At what biaxial strain in the (001) plane does the density of BaCo2CN (Fmmm) come to 5.42 g/cm³, to within 0.02 g/cm³? I looked for it with PBEsol, run in VASP. I can only run it at -3, -1.5, 0, +1.5 and +3 %.

The first run, at 0 %, gives 5.63 g/cm³. Right now the value is too high. Since stretching a crystal usually lowers its density, I moved to +1.5 %. The value there is 5.53 g/cm³.

The linear estimate from the last two runs is about +3.2 %. I used +3 %, the closest setting, and got 5.43 g/cm³. That result meets the target within the tolerance. No further runs are needed.